The aim is to identify which of 8 crystals of space group P-1 that contain sulfur has a band gap of 2.14 eV within 0.10 eV. Candidates are calculated one after another with HSE06@PBE in GPAW. These calculations were performed on structures that had already been relaxed at the r2SCAN level.

Before the search, the mean atomic mass of each candidate is already available, as shown in the following table.

| candidate | mean atomic mass (u) |
|---|---|
| Pb8Te6SeS | 158.4 |
| ZnH2SO5 | 19.9 |
| Na3Y3Se2S4 | 51.8 |
| Ba4ZrHf3S12 | 78.0 |
| SiGeS4O12 | 23.4 |
| Zn2PHS5 | 35.9 |
| Mg6ZnCdS8 | 36.3 |
| Ba4Zr3HfS12 | 69.3 |

Among crystals of space group P-1 that contain sulfur, earlier results show that the band gap is mostly smaller where the mean atomic mass is higher. The candidates are chosen with this in mind.

The search starts with Zn2PHS5, which gives 3.31 eV.

This result is above the target, so a crystal with a higher mean atomic mass is taken next: Na3Y3Se2S4, whose mean atomic mass is 51.8 u. It gives 3.17 eV.

The last result exceeds the target. A candidate with a higher mean atomic mass is therefore calculated: Ba4ZrHf3S12 (78.0 u), which yields 2.14 eV.

The search ends here, since this crystal reaches the target of 2.14 eV within the tolerance after three runs.